The task is to bring the maximum zone-centre vibration frequency of ZrRu (CsCl type) to 227.07 cm⁻¹, within 2.00 cm⁻¹, by changing the share of Zr replaced by Sc. Each run is a PET-OMAD-S calculation in UPET. The choice is limited to 0, 25, 50, 75 and 100 %. A run at a setting in between is not possible.

The first run, at 50 %, gives 267.59 cm⁻¹. This lies above the target. A second run at 75 % shows the direction. It gives 268.39 cm⁻¹. That step made things worse. We go the other way, to 25 %, which gives 262.55 cm⁻¹. Still not there. We continue in the same direction to 0 %, which gives 227.47 cm⁻¹. The value matches 227.07 cm⁻¹ within the tolerance, and no further run is needed.